Biaxial strain in its plane as a handle on the mean nearest-neighbour distance of HfSeS (single layer)

The goal is a mean nearest-neighbour distance of 2.610 Å, within 0.001 Å, for HfSeS (single layer). The setting to adjust is the biaxial strain in its plane, and each run uses PW91 in VASP. The settings that can be run are 0, +0.8, +1.6 and +2.4 %, and nothing in between.

The first run, at 0 %, gives 2.596 Å. So far the result is too low, and it is known that stretching a crystal usually moves its atoms apart. The search therefore continues with +0.8 % and obtains 2.603 Å.

Taking a straight line through the last two points, the target falls at about +1.60 %. Running at the nearest setting, +1.6 %, gives 2.610 Å. The target of 2.610 Å is now met within the tolerance, and the search is complete.